So we have 11 crystals that contain manganese to pick from. Target maximum atomic spin moment: 3.438 μB, tolerance 0.070 μB. Calculations are PBE in VASP 6.6.1, one crystal at a time.

The table below shows the density of states near the Fermi level for each candidate. We have these from earlier calculations.

```
candidate,structure,DOS within 0.2 eV of the Fermi level (states/eV per atom)
BaMnBiP,I4/mmm,0.67
Gd2MnAlO6,R-3,0.36
LaMnPb2,I4/mmm,0.80
Mn3ZnTe4,P-3m1,0.60
MnGaNiSn,F-43m,0.48
MnFe4CoNi2,P4/mmm,1.23
Mn2Co3Pd3,P-4m2,1.08
MnCoGe,P6_3/mmc,0.77
MnGaInO4,R3m,0.10
MnGaNiAg,P4mm,0.60
MnZnNi2,Pmmm,0.44
```

Earlier results for crystals that contain manganese show a pattern. Those with a higher density of states near the Fermi level mostly have a smaller maximum atomic spin moment. We use that to pick the next candidate. The first run is MnGaNiSn, and it gives 3.567 μB. The value is too high, so we move to a higher density of states near the Fermi level. We take Mn3ZnTe4 (0.60 states/eV per atom) and get 3.897 μB. That's the wrong way for Mn3ZnTe4, even though the rule of thumb said otherwise. So the density of states near the Fermi level isn't everything. The search goes on. With the value too high, MnCoGe is chosen next for its higher density of states near the Fermi level of 0.77 states/eV per atom. Its result is 2.721 μB. From the last two points, a straight line gives a density of states near the Fermi level of roughly 0.67 states/eV per atom. BaMnBiP is closest among the rest, at 0.67 states/eV per atom. We get 3.391 μB. That does it. The value for BaMnBiP is 3.391 μB, within range of 3.438 μB.